The task is to find which of 12 films that contain oxygen has an electron affinity of 3.564 eV, within 0.100 eV. The electron affinity is calculated for one candidate at a time, with PBEsol in GPAW 26.7.0. All structures had been relaxed with r2SCAN before the properties were calculated with a different method.

Earlier calculations provide the band gap for each of the candidates, which we collect in the table below.

```
candidate        crystal structure                    film  band gap (eV)
LaCuO2(11-20)                 R-3m                   9.6 Å            1.9
SiGeO4(001)                   P2/c                   9.3 Å            3.3
SiO2(100)                   rutile                   6.3 Å            4.7
AgReO4(001)                 I4_1/a                   5.7 Å            1.8
CdTiO3(10-11)                  R-3                  17.4 Å            2.6
MgO(001)                         –  8 Å, Mg at the surface            3.8
ZrSO(100)                   P4/nmm                   9.0 Å            1.5
MgZnO2(11-20)                 P3m1                   6.5 Å            2.2
SnSiO4(100)                P-42_1m                   9.1 Å            1.9
BaGeO3(001)             P2_12_12_1                   6.4 Å            3.5
KAlMo2O8(10-10)              P-3m1                   4.9 Å            0.4
Si2N2O(010)                 Cmc2_1                   5.5 Å            2.9
```

To decide which candidate to try, we rely on earlier results for films that contain oxygen, in which those with a larger band gap mostly have a smaller electron affinity.

The first candidate is ZrSO(100), whose electron affinity comes out at 4.368 eV. The result is too high, so we pick MgZnO2(11-20), which has a larger band gap of 2.2 eV. Its calculation gives 3.593 eV. This crystal satisfies the target of 3.564 eV, which ends the search.